We look for the biaxial strain in the (001) plane that brings the mean nearest-neighbour distance of NbAlO4 (Cmmm) to 1.975 Å (tolerance 0.002 Å), calculating with PET-OMat-S in UPET. Only the settings -1, 0, +1 and +2 % are available for runs.

We start at 0 % and obtain 1.961 Å. The value so far is too low. Since stretching a crystal usually moves its atoms apart, the next setting is +2 %, which gives 1.982 Å. A linear estimate from the last two points puts the target near +1.3 %. We run at +1 %, the closest setting, and get 1.974 Å. With this result inside the tolerance, the search is complete.